Target: a band gap of 2.637 eV, within 0.090 eV. Candidates: 9 crystals of space group Cm. I calculate them one by one with HSE06@PBE, in GPAW. Before computing the values, I relaxed the structures with PBEsol.

I already have the mean atomic mass for each candidate. It is listed here:

```
candidate     mean atomic mass (u)
Al4GaP5                         33
Ga3SbAsP                        73
MgZnHgSe3                       88
CdH2O2                          29
Ge3PbS4                         69
AlGa2SbAs2                      73
W3Ge2SnO15                      50
Al3Ga3As2N4                     41
Al2GaInSbAs5                    73
```

Earlier results for crystals of space group Cm show that those with a higher mean atomic mass mostly have a smaller band gap. I use this to choose candidates.

1. Starting with MgZnHgSe3: 1.671 eV.
2. That is below the target. Next is Ge3PbS4, with a lower mean atomic mass of 69 u. Result: 1.020 eV.
3. The result for Ge3PbS4 moved away from the target, against the rule of thumb. So the mean atomic mass is not all that counts. I continue. We fell short. So we pick Al3Ga3As2N4, which has a lower mean atomic mass of 41 u. The result is 2.654 eV.

That matches 2.637 eV, so the search ends here.